At which strain along [0001] under uniaxial stress does the uniaxial stress of Cd4Te2SeS (P3m1) come to 1.1 GPa, within 0.1 GPa? Calculations with PBEsol in GPAW 26.7.0 are used to answer this. Calculations are available only at the following settings: -2, -1, +1 and +2 %.

Run 1 is made at -2 % and gives -1.1 GPa. It is known that more stretching needs more tensile stress. As the value was too low, the search moved to +1 %, and the result was 0.6 GPa. A linear estimate based on the last two runs points to about +1.9 %, and the nearest available setting, +2 %, yields 1.1 GPa. This lies within the tolerance of the target value, and the search ends here.

The following table summarizes every run described in the text, in the sequence in which it was performed.

| strain (%) | uniaxial stress (GPa) |
|---|---|
| -2 | -1.1 |
| 1 | 0.6 |
| 2 | 1.1 |